Target: a volume per atom of 16.7 Å³ for Ba2TaBiO6 (R-3), within 0.1 Å³. Parameter: biaxial strain in the (0001) plane. Method: PBE in VASP. Only the settings -2, -1, 0, +1 and +2 % can be run.

The search starts at 0 %, with a result of 16.3 Å³.

The current result is too low. Since stretching a crystal usually gives it more volume, the next run uses +1 %, on the side this indicates. It gives 16.4 Å³.

The last step went in the right direction but not far enough, so the next run is at +2 %. It gives 16.6 Å³.

This is within the tolerance, and the search ends.